Goal: find which of 15 crystals that contain strontium has a Debye temperature of 531.6 K, within 20.0 K. We calculate the Debye temperature one candidate at a time with PBEsol in VASP 6.6.1.

The volumes per atom of the candidates come from earlier calculations and are listed below.

\begin{tabular}{lrr}
\hline
candidate & structure & volume per atom (Å³) \\
\hline
SrCaZr2O6 & Cmmm & 13.42 \\
Sr2CaBiN & P4/mmm & 26.17 \\
SrMgS2 & R-3m & 21.74 \\
KSrCO3F & P-6m2 & 15.94 \\
SrGe2PbO6 & Fm-3m & 11.20 \\
SrWS4 & I4\_1/a & 25.36 \\
SrTi2SnO6 & P4/mmm & 11.86 \\
SrRh2 & cubic Laves & 18.48 \\
SrMoO3 & cubic perovskite & 12.37 \\
Ba3SrCl8 & Pm-3m & 30.46 \\
Sr4Se3S & Pm-3m & 29.08 \\
Sr2SiGeO6 & Fm-3m & 10.38 \\
SrCd2Sb2 & P-3m1 & 29.73 \\
NaSr2AuO4 & P4/mmm & 14.59 \\
Sr2NbAlO6 & P4/mmm & 11.95 \\
\hline
\end{tabular}

Among crystals that contain strontium, a larger volume per atom mostly goes with a lower Debye temperature, according to earlier results. The search uses this to pick candidates.

1. SrWS4 goes first, with a Debye temperature of 184.9 K.
2. Below target, so a smaller volume per atom is next: SrGe2PbO6 (11.20 Å³) gives 568.1 K.
3. We fit a straight line to the last two results and find a volume per atom of about 12.55 Å³. Among the rest, SrMoO3 (12.37 Å³) is nearest. It gives 529.9 K.

That settles it. This crystal is the one sought, found after three runs.